**Which of the crystals of four elements has the wanted band gap**

This entry searches 16 crystals of four elements for one with a band gap of 1.437 eV, allowing 0.200 eV. I calculate candidates in turn with r2SCAN, using the unnamed code.

The following table shows the mean nearest-neighbour distance of the candidates, as obtained in earlier calculations.

```
candidate    structure  mean nearest-neighbour distance (Å)
NbCuPtRu          P4mm                                 2.65
Sr2Ni2S5O         Amm2                                 2.30
Al2In2As3P          P1                                 2.47
Gd3YSc4O12          Pm                                 2.12
AlGaAsP     I2_12_12_1                                 2.39
BaZnGaPt           R3m                                 2.76
In4CdSb4S          R3m                                 2.74
CaMgSi2O6         C2/c                                 1.73
LaNiHgSi          Cmmm                                 2.58
HfTi2RuO8           Pm                                 1.96
Tl2BiSbTe4        C2/m                                 3.19
Hf2TiCrN4         P2/m                                 2.16
GaInAsP          P-4m2                                 2.47
RbCOF3          P2_1/c                                 1.59
GaInB2N4          P3m1                                 1.68
CuSnPF          P4/mmm                                 2.24
```

For crystals of four elements, earlier results suggest that a larger mean nearest-neighbour distance mostly goes with a smaller band gap, and the choice of candidates follows this.

First candidate: RbCOF3, with a band gap of 7.166 eV. That is too high, so the next candidate should have a larger mean nearest-neighbour distance: NbCuPtRu, with 2.65 Å. It gives 0.000 eV. The value falls short, so I move to AlGaAsP, where the mean nearest-neighbour distance is smaller (2.39 Å). It gives 1.791 eV. Too high, so I pick Al2In2As3P, whose mean nearest-neighbour distance is larger at 2.47 Å. Its result is 1.418 eV. With this, the crystal that meets the target of 1.437 eV is found, and the search ends.